### Finding the pressure that gives Zn3SO2 (Imm2) a chosen lattice parameter b

For Zn3SO2 (Imm2), we look for the pressure at which the lattice parameter b comes to 10.4199 Å, within 0.0100 Å. Each run is a calculation with PBE in GPAW. Calculations are available only at the following settings: 0, 3, 6 and 12 GPa.

The search begins at 12 GPa, where the result is 10.1825 Å.

The value so far is too low. Since pressure usually shortens the lattice parameters, the next setting should lie on the side this indicates, so we try 6 GPa. It gives 10.2764 Å.

Taking the last two runs and joining them with a straight line, we expect the target at roughly −3.2 GPa. The closest available setting, 0 GPa, gives 10.4195 Å.

With this, the target of 10.4199 Å is met within the tolerance, and the search is complete.

For reference, the runs described above are collected in the following table, in the order they were carried out.

```json
[
  {"pressure (GPa)": 12, "b (Å)": 10.1825},
  {"pressure (GPa)": 6, "b (Å)": 10.2764},
  {"pressure (GPa)": 0, "b (Å)": 10.4195}
]
```